The formation energy of crystals of three elements: a screening for a specified value

The question is which of 12 crystals of three elements has a formation energy of -2.9400 eV/atom, within 0.1000 eV/atom. The formation energy is calculated for one candidate at a time with MACE-MPA-0 in MACE 0.3.16.

The following table gives, for each candidate, the mean nearest-neighbour distance taken from earlier calculations.

| candidate | mean nearest-neighbour distance (Å) |
|---|---|
| LaNbO4 (C2/m) | 2.01 |
| YGa3N4 (Amm2) | 2.00 |
| FeCoNi (P2/m) | 2.48 |
| Si9Ge2Sn (P31m) | 2.41 |
| Ca2SiO4 (P2_1/c) | 1.84 |
| Sr3Ga2Se6 (I4/mmm) | 2.66 |
| Cu2SnO4 (Pbam) | 2.03 |
| Al2CoRu (P4mm) | 2.53 |
| Y2Mg3Sb4 (P-43m) | 2.96 |
| Cd2TeSe (P-6m2) | 2.95 |
| Zn4SnS5 (R-3m) | 2.59 |
| Al5BSb6 (P3m1) | 2.59 |

In earlier results for crystals of three elements, the formation energies and mean nearest-neighbour distances mostly rise together: a larger mean nearest-neighbour distance goes with a higher formation energy. The search draws on this.

For Al5BSb6, the first candidate, the result is 0.0061 eV/atom. As the value is too high, a candidate with a smaller mean nearest-neighbour distance is selected, namely Ca2SiO4, with 1.84 Å. Its result is -3.2218 eV/atom. On a linear estimate from the last two results, the target corresponds to a mean nearest-neighbour distance of about 1.91 Å. The nearest remaining candidate is YGa3N4, with 2.00 Å. It gives -0.6110 eV/atom. This concludes the search without a suitable crystal. The computed values, read together with the search rule, indicate that the wanted mean nearest-neighbour distance lies between 1.84 Å and 2.00 Å. The list of untried candidates contains none in that range. The nearest result was -3.2218 eV/atom, found for Ca2SiO4.